Target: a lattice parameter c of 13.132 Å for NbMoTe2Se2 (P-6m2), within 0.020 Å. To get there, the pressure is changed and each run is calculated in VASP 6.6.1 with PBE+D3(BJ). Calculations are limited to 0, 1.5, 3 and 4.5 GPa.

The first setting tried is 0 GPa, which gives 13.435 Å. Current value too high. As pressure usually shortens the lattice parameters, 1.5 GPa is the setting to try now. It gives 13.248 Å. A straight line through the last two runs reaches the target at about 2.4 GPa. The nearest available setting is 3 GPa, which gives 13.133 Å. This meets the target of 13.132 Å. Search ends.

Below are the runs, in the order they were done.

```
pressure (GPa)   c (Å)
0               13.435
1.5             13.248
3               13.133
```